At what pressure does TiCrCN (Cm) reach a mean nearest-neighbour distance of 2.0624 Å, to within 0.0007 Å? I run CHGNet 0.3.0 calculations in the chgnet package to answer that. The available runs cover 0, 1.5, 3 and 4.5 GPa, with nothing in between.

At 0 GPa, the first run comes out at 2.0722 Å.

The value so far is too high. Since pressure usually brings the atoms closer together, I move to 3 GPa, which gives 2.0628 Å. This meets the target 2.0624 Å within the tolerance, so no further runs are needed.